# Formation energy among crystals that contain gold

Which of 11 crystals that contain gold has a formation energy of -0.24 eV/atom, within 0.02 eV/atom? The formation energy is calculated with SevenNet-l3i5 in SevenNet, one candidate at a time.

Below are the candidates with their mean nearest-neighbour distance, taken from earlier calculations.

\begin{tabular}{lrr}
\hline
candidate & structure & mean nearest-neighbour distance (Å) \\
\hline
InAg2AuPd & R3m & 2.84 \\
Zn4Cu2AuPt & Pmmm & 2.66 \\
InNiAg2Au & R3m & 2.77 \\
In2Ag2Au3Sn3 & Pm & 2.89 \\
LiAu3O2 & R-3m & 1.94 \\
Au5As & R32 & 2.94 \\
InCoAu2Sn & P3m1 & 2.75 \\
Ca2AuO3 & C2/m & 2.18 \\
Cu2AuPt & F-43m & 2.68 \\
AuSn2Sb2 & C222 & 2.90 \\
In8CdAu & C222 & 2.90 \\
\hline
\end{tabular}

Among crystals that contain gold, those with a larger mean nearest-neighbour distance mostly have a higher formation energy. We use this trend to choose the next candidate.

The search begins with Ca2AuO3. The result is -1.94 eV/atom.

Too low. Next comes Au5As, whose mean nearest-neighbour distance is larger at 2.94 Å. Its result is 0.13 eV/atom.

A straight line through the two latest results hits the target at a mean nearest-neighbour distance of roughly 2.80 Å. The best match left is InNiAg2Au with 2.77 Å. Its value is 0.08 eV/atom.

The result is above the target, so we pick a crystal with a smaller mean nearest-neighbour distance. This is Zn4Cu2AuPt, with 2.66 Å. It yields -0.25 eV/atom.

This crystal is the one we were looking for. The search ends after four runs.